The aim is to find the biaxial strain in the (010) plane at which In3Ag3SnSb (Pm) has a density of 7.50 g/cm³ (tolerance 0.01 g/cm³). Calculations were run with PBE in VASP 6.6.1. The available settings are limited to -2.4, -1.2, 0, +1.2 and +2.4 %.

Run 1 is at 0 % and gives 7.61 g/cm³. It is known that stretching a crystal usually lowers its density. As the value at this point was too high, +2.4 % was chosen next and returned 7.49 g/cm³. This is within the tolerance of the target, so the search ends here.